Controlling the density of Sr2Hg2TeC (P-6) through the pressure

Calculations with PBE+D4 in CP2K 2026.2 were used to establish the pressure at which Sr2Hg2TeC (P-6) attained a density of 7.573 g/cm³, with a tolerance of 0.010 g/cm³. The grid of settings comprised 0, 0.5, 1 and 1.5 GPa only.

The search began at 0 GPa, where the value was 7.430 g/cm³. The value obtained so far was too low. Since pressure raises the density, the next run used 1 GPa, which gave 7.577 g/cm³. This agreed with the target of 7.573 g/cm³ within the tolerance, and no more runs were needed after two runs.